Question: which of these 11 crystals of space group Pmm2 reaches a Debye temperature of 304 K, within 7 K? I answer it by calculating candidates one by one with EAM in LAMMPS 22 Jul 2025. From earlier calculations, the candidates have the following volumes per atom.

\begin{tabular}{lr}
\hline
candidate & volume per atom (Å³) \\
\hline
Fe2Co2Ni3Pt & 11.4 \\
FeCoPt2 & 12.9 \\
NiAg3 & 15.9 \\
Co3NiPdPt & 12.3 \\
Ni2AgAu & 14.4 \\
Co3Ni3Cu2 & 11.2 \\
CoNiPt2 & 12.8 \\
CoAg3 & 15.7 \\
FeCo2Ni4Cu & 11.2 \\
AlCoNiPt & 13.1 \\
FeNiCuPd & 12.5 \\
\hline
\end{tabular}

I choose using a trend from earlier results for crystals of space group Pmm2: where the volume per atom is larger, the Debye temperature is mostly lower. My first choice is Co3Ni3Cu2, which gives 423 K. To bring the value down I need a larger volume per atom, so I calculate Ni2AgAu (14.4 Å³) and find 240 K. A straight line through the last two results puts the target at a volume per atom of about 13.3 Å³. Of the crystals left, AlCoNiPt comes nearest (13.1 Å³), and it gives 296 K. The straight line through the last two results crosses the target at a volume per atom of about 12.9 Å³. I therefore calculate FeCoPt2 (12.9 Å³), which gives 279 K. Contrary to the rule of thumb, FeCoPt2 brings me further from the target. I note that the volume per atom is not all that counts and carry on. Since that falls short, I pick FeNiCuPd, with the smaller volume per atom of 12.5 Å³. Its result is 304 K. This crystal is the answer, and I need no further candidates.